We want the in-plane stress of ZnHgS2 (P3m1) to be 0.579 GPa, within 0.100 GPa, and vary the biaxial strain in the (10-10) plane to get there. The calculations use PBEsol in GPAW 26.7.0. Only the following settings can be run: -1, -0.5, +0.5 and +1 %.

Run 1 is at -0.5 %. It gives -0.519 GPa. The value so far is too low. Since more stretching needs more tensile stress, the next setting should lie on the side that corrects this, so the next run uses +0.5 %. It gives 0.518 GPa. That is close enough to the target 0.579 GPa, and the search ends after two runs.